Biaxial strain in the (0001) plane as a control parameter for the strain normal to the plane of Zn2SeS (P3m1)

The biaxial strain in the (0001) plane at which the strain normal to the plane of Zn2SeS (P3m1) equals -0.86 % within 0.20 % is sought. Calculations are carried out with LDA in CP2K 2026.2. Only the settings -2.4, -1.2, +1.2 and +2.4 % are available for runs.

At +2.4 %, a value of -1.51 % is obtained in the first run.
Because a crystal that is stretched in a plane usually gets thinner across it and the current value is too low, +1.2 % is chosen for the next run. It yields -0.76 %.
This is within the tolerance around the target of -0.86 %, and the search is ended after two runs.